# Identifying a crystal with the required effective hole mass among crystals of four elements

This section describes a search among 12 crystals of four elements for one whose effective hole mass equals 1.984 mₑ, within 0.060 mₑ. Each candidate is calculated individually with LDA in VASP.

The minimum direct gap of each candidate is known from earlier calculations and is listed below.

```
candidate	structure	minimum direct gap (eV)
Be3CdSe3S	R3m	2.471
CsKCdSe2	P-4m2	1.245
TaAlSi2O8	I-4m2	4.382
TaNbH2O6	R32	2.508
LuYGaN3	P3m1	1.740
HfGeSn2O8	Cmm2	1.999
Mg2SiSnN4	I-4	2.581
SnPbBi2O6	R3	2.243
Lu2YGaO6	P-6m2	3.176
Zr2HfTiO8	P1	2.912
Al2InAsP2	P3m1	1.646
Rb2Zn3TeN2	P6/mmm	0.756
```

Previous calculations on crystals of four elements show a tendency for the effective hole mass to be larger when the minimum direct gap is larger. This tendency informs the choice of the next candidate.

For Al2InAsP2, the first crystal considered, the calculation gives 0.249 mₑ. Being below the target, this result points to a crystal with a larger minimum direct gap. Lu2YGaO6, whose minimum direct gap is 3.176 eV, gives 2.019 mₑ. The value agrees with the target of 1.984 mₑ within the tolerance, so this crystal is the one being looked for.